The question is which of 9 crystals that contain phosphorus has a band gap equal to 0.4 eV to within 0.1 eV. Candidates are calculated one after another with rev-vdW-DF2, using Quantum ESPRESSO 7.5.

Earlier calculations give the following values of formation energy for the candidates.

\begin{tabular}{lrr}
\hline
candidate & structure & formation energy (eV/atom) \\
\hline
B3PN2 & R32 & -0.6607 \\
AlSb2PTe5 & P-3m1 & -0.0401 \\
Ga2PBr & P3m1 & -0.2767 \\
GaAsP2Se6 & P2\_1 & -0.0809 \\
SiP & R3m & -0.1422 \\
PBr3 & P6\_3 & -0.5881 \\
B2PN & C2/m & -0.2843 \\
B2PN & P-3m1 & 1.0998 \\
Al2PBr & P-6m2 & -0.2879 \\
\hline
\end{tabular}

Among crystals that contain phosphorus, a higher formation energy has mostly gone with a smaller band gap in earlier results. The next candidate is chosen on this basis. Run 1, SiP: 0.2 eV. Since the value falls short of the target, the search moves to a lower formation energy. B2PN (C2/m), at -0.2843 eV/atom, gives 0.4 eV. This crystal meets the criterion, which concludes the search.